## Screening crystals that contain molybdenum by density

We searched 10 crystals that contain molybdenum for one with a density of 13.055 g/cm³, within 0.200 g/cm³, computing the density of each candidate in turn with PET-OMat-S in UPET.

We already had the mean atomic mass of each candidate, listed here.

| candidate | structure | mean atomic mass (u) |
|---|---|---|
| TiMo | CsCl type | 71.9 |
| Ta3MoO6 | R3 | 73.5 |
| W4Mo3N7 | P3m1 | 80.1 |
| MoC2 | P6_222 | 40.0 |
| Sc3MoN | Pm-3m | 49.0 |
| TaNbCrMoC2 | P3m1 | 74.3 |
| TaMoC2 | P-3m1 | 75.2 |
| Cr5Mo3 | P4/mmm | 68.5 |
| WMo2C3 | P-6m2 | 68.6 |
| VMoSi4 | Cmme | 43.2 |

Among crystals that contain molybdenum, a higher mean atomic mass has mostly gone with a higher density in earlier results, and this guides which candidate to try. For TiMo, the first candidate, the density is 7.566 g/cm³. The result is under the target, so the next choice was W4Mo3N7, with its higher mean atomic mass of 80.1 u. It gives 12.925 g/cm³. The result falls within the tolerance, so this is the crystal the search was looking for.